Aim of this experiment: find the strain along [0001] under uniaxial stress that brings the transverse strain of Ti2CN (R-3m) to 0.40 % (tolerance 0.04 %). Method: PET-MAD-S 1.6, as implemented in UPET. No settings other than -1.6, -0.8, +0.8 and +1.6 % can be used for a run.

We start at +0.8 % and obtain −0.19 %.

Known from physics: a crystal that is stretched in one direction usually shrinks across it. With the current value too low, the search moves to −1.6 % and obtains 0.41 %. The result is within the tolerance, which completes the search. In total we made two runs.